The aim is to find the strain along [001] under uniaxial stress that gives TiSiN2O (Cc) a volume per atom of 14.211 Å³, to within 0.007 Å³. Runs with PBEsol in GPAW settle the question. Runs are available only at the following settings: -1, -0.5, 0, +0.5 and +1 %.

Starting at -0.5 %, the calculation gives 14.145 Å³. Going to +0.5 % is the natural next step, because the value is too low and stretching a crystal usually gives it more volume. The run at +0.5 % gives 14.212 Å³. That falls within the tolerance, which completes the search in two runs. To hit 14.211 Å³ exactly, interpolation between the runs gives a setting of about +0.485 %.